Suppose we need the volume per atom of ZrN (rock salt) to be 12.140 Å³, within 0.009 Å³. Calculations with PBE in VASP tell us which strain along [001] under uniaxial stress achieves this. Calculations are available only at the following settings: -2.4, -1.6, -0.8 and 0 %.

The first run, at -0.8 %, gives 12.074 Å³.

With the result too low, we can rely on a simple physical fact: stretching a crystal usually gives it more volume. The setting that this suggests next is 0 %, and it gives 12.137 Å³. The result at 0 %, 12.137 Å³, is close enough to 12.140 Å³, so we stop here after two runs.